## The lattice parameter b of GeSn3O4 (C2/m) as a function of pressure

Problem: determine the pressure that gives GeSn3O4 (C2/m) a lattice parameter b of 4.620 Å ± 0.002 Å. Method: rev-vdW-DF2, as run in CP2K. Runs can be carried out at 0, 1.5, 3, 4.5 and 6 GPa, and at no other setting.

At 4.5 GPa, the starting point, the result is 4.602 Å. So far the value is too low. It is known that pressure usually shortens the lattice parameters. The search therefore moves to 1.5 GPa, with the result 4.620 Å. The result lies within the tolerance of the target value, and the search stops after two runs.